Finding among crystals of space group Pm a crystal with a target minimum optical phonon frequency

The target was a minimum optical phonon frequency of 35.99 cm⁻¹, with a tolerance of 4.00 cm⁻¹, and the candidates were 13 crystals of space group Pm. Each run used r2SCAN in the unnamed code and covered a single candidate. Each candidate's mean nearest-neighbour distance had been calculated earlier. The values were as follows.

| candidate | mean nearest-neighbour distance (Å) |
|---|---|
| Ga7BAs8 | 2.3334 |
| Al4SbAsP2 | 2.4219 |
| Al2GaInN4 | 1.9261 |
| Mg4ClF7 | 2.0339 |
| AlInSbAs | 2.5778 |
| Cd4Te3Se | 2.7499 |
| Sc3Al5N8 | 1.9244 |
| Si7Sn | 2.3795 |
| Ga4SeS3 | 2.3377 |
| Al7GaP8 | 2.3682 |
| Ga4SbAsP2 | 2.4080 |
| Si7GeC8 | 1.8872 |
| In4SbAsP2 | 2.6048 |

Earlier data on crystals of space group Pm showed a larger mean nearest-neighbour distance mostly paired with a lower minimum optical phonon frequency. The next candidate was chosen with this in mind.

We began with Sc3Al5N8 and obtained 138.56 cm⁻¹. The last value exceeded the target, so AlInSbAs, with its larger mean nearest-neighbour distance of 2.5778 Å, was calculated next, giving 45.40 cm⁻¹. The linear estimate from the last two runs was a mean nearest-neighbour distance of about 2.6438 Å. Among the crystals left, In4SbAsP2, at 2.6048 Å, was nearest, and its calculation gave 35.41 cm⁻¹. This crystal fell within the tolerance, so the search was complete after three runs.